**Searching crystals that contain gallium for a target minimum direct gap**

This search looks among 8 crystals that contain gallium for one whose minimum direct gap equals 3.5 eV, within 0.1 eV. Candidates are calculated one after the other with HSE06 in VASP 6.6.1. The calculations start from structures that were relaxed earlier with PBE. The following table gives the mean atomic mass of every candidate, which is known in advance.

```
candidate   structure  mean atomic mass (u)
ScAl2GaN4          Pm                  28.1
Ga3AlN4          P3m1                  36.5
GaInO3            R-3                  46.5
Ca6GaN5      P6_3/mcm                  31.7
Sc2GaInO6       P-3m1                  37.0
Ga3AlAs4           Pm                  67.0
AlGa4P5           R3m                  46.1
Al3GaAs2P2         Pm                  45.3
```

For crystals that contain gallium, earlier results indicate that the minimum direct gap is mostly smaller where the mean atomic mass is higher. The search uses this to decide which candidate to try.

The first crystal to be calculated is ScAl2GaN4, and the result is 4.5 eV.

Because the value is too high, the search turns to Sc2GaInO6, which has a higher mean atomic mass (37.0 u). The calculation gives 3.5 eV.

This value matches 3.5 eV within the tolerance, so this crystal is the one that was looked for.